At which share of Mo replaced by W does the shear modulus of Mo (bcc) reach 135 GPa, within 2 GPa? Calculations with PBEsol in VASP are used to answer this. Calculations are available at 0, 25, 50, 75 and 100 % and at no other settings.

We begin at 0 %, where the calculation yields 125 GPa.

Since the first run sat at a limit of the range and undershot, the remaining candidates all lie on one side. Of these, 50 % comes next, with a result of 144 GPa.

Fitting a straight line to the last two runs gives an estimate of about 26 % for the target. With 25 % as the nearest available setting, the result is 135 GPa.

The target of 135 GPa is thereby met within the tolerance, after three runs in all.